Among 17 crystals that contain cadmium, we look for one whose formation energy is −0.621 eV/atom, to within 0.090 eV/atom. Each candidate is calculated in turn with PBE, using CP2K. Previous calculations provide the volume per atom for all candidates. They are shown in the table that follows.

```
candidate,structure,volume per atom (Å³)
Zn3Cd2O5,I-4m2,14.119
CdCuSn2O6,R3,12.815
Sc2CdSnO6,P-6m2,13.799
MgZn4CdO6,C2,13.159
MgZn2Cd3O6,C2,14.649
CdGeN2,P2_1/c,14.674
Cd2PbSe2S,P-3m1,24.776
Cd4TeSe3,Amm2,31.775
CdPb2F6,I4/mmm,16.344
Ga2Cd3O6,R3m,13.933
MnCdO2,P4/mmm,12.618
MnCdTe2,I-42d,33.984
Cd3Sn3B2C2,P-6m2,18.704
CdAuSi8,Cmmm,18.473
ZnCd3HgTe4Se,C222,33.928
Cd5Se3S2,I-4m2,28.349
CdAuPb8,C222,31.378
```

Among crystals that contain cadmium, a larger volume per atom has mostly gone together with a higher formation energy in earlier results, and the search makes use of this. First we calculate CdPb2F6, which gives −2.221 eV/atom. This is too low, so the next candidate should have a larger volume per atom: Cd4TeSe3, with a volume per atom of 31.775 Å³. It gives −0.574 eV/atom. The result meets the target of −0.621 eV/atom within the tolerance, and this crystal is the one sought.